The target is a mean nearest-neighbour distance of 2.901 Å for BaPtSb (P-6m2), with a tolerance of 0.003 Å. We vary the share of Ba replaced by Sr and calculate each setting with PET-MAD-S 1.6 in UPET. For this question the available settings are 0, 33.3, 66.7 and 100 %. Intermediate values cannot be run.

At 33.3 %, the first calculation gives 2.930 Å. The result lies above the target, but a single run says nothing about the direction. A second run at 100 % gives 2.901 Å. That is close enough to the target of 2.901 Å, and the search stops after two runs.